**Screening of crystals that contain gallium for a target refractive index**

A search is made among 14 crystals that contain gallium for a refractive index of 2.374, within 0.050. One candidate at a time is calculated, with PBEsol in VASP. Values of minimum direct gap from earlier calculations are given for each candidate in the table below.

| candidate | structure | minimum direct gap (eV) |
|---|---|---|
| Al2GaBN4 | I-4 | 2.990 |
| Al2GaP3 | I-4m2 | 1.726 |
| GaAgO2 | P6_3/mmc | 1.839 |
| GaBO3 | R-3c | 4.160 |
| Y2ScGaN4 | R3m | 1.300 |
| ScAl2GaO6 | Imm2 | 2.647 |
| AlGa2AsP2 | Cm | 1.572 |
| MgGa2GeN4 | I-4 | 1.963 |
| ScGa2InO6 | P-3m1 | 2.330 |
| Sc2GaInO6 | P-3m1 | 2.122 |
| LuGaIn2O6 | P-6m2 | 1.469 |
| Ga2CdO4 | spinel | 1.796 |
| Ga3AlN4 | P-43m | 2.316 |
| Lu2GaInO6 | R3 | 2.569 |

Earlier results for crystals that contain gallium show that those with a larger minimum direct gap mostly have a lower refractive index. This was used to guide the choice.

1. The search starts with GaAgO2, for which a refractive index of 2.497 is obtained.
2. Too high. Next comes Sc2GaInO6, whose minimum direct gap is larger (2.122 eV). Result: 2.187.
3. Linear estimate: a minimum direct gap of about 1.951 eV. Nearest remaining candidate: MgGa2GeN4, at 1.963 eV. Result: 2.362.

The crystal sought has been found.